## Determination of the strain along [100] under uniaxial stress at which Co2Ni5 (Immm) attains a prescribed density

The task is to find the strain along [100] under uniaxial stress at which the density of Co2Ni5 (Immm) reaches 9.377 g/cm³, within 0.006 g/cm³. This is answered by calculations with PBEsol in VASP 6.6.1. A run may be performed at each of the settings -1, 0, +1 and +2 %, but at no other setting.

The initial calculation at +2 % yields 9.340 g/cm³.

The result so far is too low, and since stretching a crystal usually lowers its density, the setting +1 % is the appropriate next step. It gives 9.377 g/cm³. At +1 %, the value of 9.377 g/cm³ meets the target of 9.377 g/cm³, and the search is complete after two runs.